The objective is a volume per atom of 12.68 Å³ for Sr2ZrTiO6 (I4/m), to within 0.02 Å³, by adjusting the pressure. Each run is a PBEsol calculation in Quantum ESPRESSO. Only the following settings can be evaluated: 0, 1.5, 3 and 6 GPa.

The first run, at 1.5 GPa, gives 12.57 Å³. At this stage the result is too low. It is known that pressure lowers the volume per atom. The search therefore moves to 0 GPa, where the value is 12.68 Å³. The result agrees with the target of 12.68 Å³ within the tolerance, so no further runs are needed.